For Cu3AgO2 (Cmce), the transverse strain should be -0.79 %, within 0.09 %. Which strain along [100] under uniaxial stress gives this? CHGNet 0.3.0 calculations in the chgnet package are used to find out. We can run the calculation at -2, -1, +1 and +2 % only.

The calculation at -1 % comes first. It gives 0.35 %. The result is too high. Recall that a crystal that is stretched in one direction usually shrinks across it. We therefore try +1 % and get -0.54 %. The last two runs give a straight line. It reaches the target at about +1.6 %. We run at +2 %, the nearest setting, and get -1.01 %. No setting meets the target. The settings +1 % and +2 % are neighbours, and -0.79 % lies between their results. Neither is close enough. The nearest is +2 %, which gives -1.01 %. Linear interpolation puts the target at about +1.5 %.